For Zr4AlInN2 (P-6m2), the biaxial strain in the (0001) plane is sought at which the density comes to 6.810 g/cm³ (within 0.020 g/cm³). Calculations with PET-OMAD-S in UPET 0.3.1 were used for this. Apart from -2, -1, 0, +1 and +2 %, no settings are accessible to the runs.

The initial run was done at +2 % and yields 6.546 g/cm³.

The value so far is too low. Since stretching a crystal usually lowers its density, the next run uses +1 %, which gives 6.622 g/cm³.

The last step went the right way but not far enough, so 0 % is tried next. It gives 6.707 g/cm³.

From a straight line through the two most recent results, the target should be met near -1.2 %. The run was made at -1 %, the nearest possible setting, giving 6.797 g/cm³.

With this, the tolerance is satisfied and the search was stopped.